Problem: find a crystal among 11 crystals of space group P-3m1 with a Debye temperature of 172.83 K, within 20.00 K. Method: calculate the Debye temperature with PET-OMAD-S in UPET 0.3.1, candidate by candidate. We already know the mean atomic mass of each candidate. The values are these:

```
candidate,mean atomic mass (u)
SrZn2N2,49.3
AlAg,67.4
GeSn2Te2Se,107.4
Nb2C,65.9
Zr2MoN3,53.4
SrSi2Sn2,76.2
Y3Mg2In,71.7
TaMo3N4,65.6
Ti4AlGaC2,39.0
BaGa2Au3,144.6
Al3NiRu2,57.0
```

In crystals of space group P-3m1, as earlier results show, the Debye temperature is mostly lower where the mean atomic mass is higher. This points to which candidate to take.

First, Al3NiRu2 is calculated. The result is 545.53 K. Since the value is too high, we choose GeSn2Te2Se, whose mean atomic mass is higher, at 107.4 u. Its result is 212.99 K. Too high. A higher mean atomic mass should help, so the next candidate is BaGa2Au3, with a mean atomic mass of 144.6 u. It gives 165.53 K. The search is therefore complete after three runs, and this crystal is the answer.